This section searches for the strain along [001] under uniaxial stress that gives KTaO3 (cubic perovskite) a density of 7.076 g/cm³, with a tolerance of 0.010 g/cm³. All runs use r2SCAN, as implemented in GPAW. The available settings are limited to -4.5, -3, -1.5 and 0 %.

The search begins at 0 %, with a result of 7.007 g/cm³. The value so far is too low. Since stretching a crystal usually lowers its density, the next setting is -3 %, which gives 7.156 g/cm³. A straight line through the two latest runs meets the target at roughly -1.4 %. The next run is therefore at -1.5 %, the nearest available setting, giving 7.081 g/cm³. With this result inside the tolerance, the search is complete after three runs.